## Setting the pressure to hit a target band gap for Li2TaPO6 (P4/m)

The question was which pressure brings the band gap of Li2TaPO6 (P4/m) to 1.86 eV, give or take 0.01 eV. I answered it with PBEsol runs in GPAW. All crystal structures come from an earlier relaxation with PBE. We can only run it at 0, 2, 4 and 8 GPa.

I began with a run at 0 GPa. It came out at 1.83 eV. The first run used a setting at one end of the range, and its value was too low. So only settings on one side are left. Next I tried 4 GPa. It gives 1.90 eV. From the last two runs, a linear estimate gives roughly 1.7 GPa. So I ran 2 GPa, the nearest setting. That gave 1.86 eV. This lies within the tolerance of the target. The search took three runs.